Tuning the lattice parameter c of ZnO (wurtzite) by pressure

For ZnO (wurtzite), the question was at which pressure its lattice parameter c would equal 5.0459 Å, to within 0.0070 Å. Runs with rigid-ion Morse in LAMMPS were made to answer it. Runs were possible at 0, 2, 4 and 8 GPa and at no intermediate or further settings.

A first run was made at 0 GPa and gave 5.0973 Å.

The result up to this point had been too high. As pressure usually shortens the lattice parameters, 2 GPa lay on the side that should correct this, and it gave 5.0631 Å.

The change had been in the right direction but too small, so 4 GPa was tried next and gave 5.0273 Å.

No setting met the tolerance. The neighbouring settings 2 GPa and 4 GPa bracketed the target of 5.0459 Å, and the nearer result came from 2 GPa, at 5.0631 Å. Linear interpolation between them placed the target at about 3.0 GPa.